## Finding the biaxial strain in the (001) plane at which ZrTi2Pb3O9 (P4mm) reaches a target mean nearest-neighbour distance

Using SevenNet-l3i5 in SevenNet, we search for the biaxial strain in the (001) plane at which the mean nearest-neighbour distance of ZrTi2Pb3O9 (P4mm) equals 2.052 Å within 0.001 Å. The settings you can choose from are -0.75, 0, +0.75 and +1.5 %, and nothing in between can be run.

The first run, at 0 %, gives 2.042 Å. So far the value is too low. Since stretching a crystal usually moves its atoms apart, the next run uses +0.75 %, which gives 2.047 Å. Drawing a straight line through the last two results, we expect the target at about +1.50 %. We run at the closest available setting, +1.5 %, and get 2.052 Å. That is close enough to the target of 2.052 Å, and we stop after three runs.

The table below lists all the runs described above, in the order in which they were made.

| strain (%) | mean nearest-neighbour distance (Å) |
|---|---|
| 0 | 2.042 |
| 0.75 | 2.047 |
| 1.5 | 2.052 |